Calculations with revTPSS in VASP 6.6.1 are used to find the pressure that gives TaNb3N4 (R-3m) a volume per atom of 10.44 Å³, with a tolerance of 0.01 Å³. Runs are available at 0, 2, 4 and 8 GPa and at no intermediate or further settings.

The first run, at 0 GPa, gives 10.68 Å³. It is known that pressure lowers the volume per atom. With the current value too high, this points to 4 GPa as the next setting. The run gave 10.56 Å³. From the last two runs, a linear estimate gives roughly 8.0 GPa. The next run is therefore at 8 GPa, the nearest possible setting, and gives 10.44 Å³. The result is within the tolerance, which ends the search. In total, three runs were needed.